To find the biaxial strain in the (010) plane giving Sr2ScNbO6 (Amm2) a mean nearest-neighbour distance of 2.0950 Å (tolerance 0.0010 Å), a series of MACE-MPA-0 calculations was carried out in MACE. Runs can be carried out at -3, -1.5, 0, +1.5 and +3 %, and nowhere in between.

The search begins at 0 %, which gives 2.1153 Å. At this stage the result is too high. It is known that stretching a crystal usually moves its atoms apart, so the search moved to -1.5 %, which gave 2.1082 Å. A linear estimate from the last two runs puts the target at roughly -4.3 %. The closest setting available is -3 %, and it gives 2.0948 Å. This meets the target within the tolerance, so the search is complete after three runs.